### Searching crystals of space group R3m that contain sulfur for a given volume per atom

Using PET-MAD-S 1.6 in UPET 0.3.1, we calculate the volume per atom of 16 crystals of space group R3m that contain sulfur one after the other until one reaches 21.37 Å³ within 0.30 Å³. Each candidate comes with a known mean atomic mass, listed here.

```
candidate,mean atomic mass (u)
Pt3Pb2TeS,165.61
ZnPbSeS,95.90
ZnAlAsS,49.84
LiSbS2,48.21
Ga2CS,45.88
Cd2SnPb2S5,91.82
Cd2SeS,83.96
MgSnCS,46.77
InAuTeS,117.86
Cd5Hg3SeS7,91.70
KTaS3,63.25
ZnS,48.72
SrSnS3,60.50
Hf4Te3SeS4,108.66
Cd3Hg2SeS4,94.56
Ge4SeS7,49.49
```

The choice of candidates draws on earlier results for crystals of space group R3m that contain sulfur: within this group, a larger volume per atom mostly accompanies a higher mean atomic mass.

The search starts with Ga2CS. Its volume per atom is 15.99 Å³. Since the result falls short of the target, the next candidate has a higher mean atomic mass. We take ZnPbSeS (95.90 u) and find 28.30 Å³. A linear estimate from the last two results places the target near a mean atomic mass of 67.74 u. We take KTaS3, the closest of those left at 63.25 u, and obtain 23.08 Å³. A straight line through the last two results puts the target at a mean atomic mass of about 52.55 u. Among the remaining candidates, ZnAlAsS comes nearest (49.84 u), and it gives 21.36 Å³. Here the result agrees with the target of 21.37 Å³, which identifies this crystal as the one sought.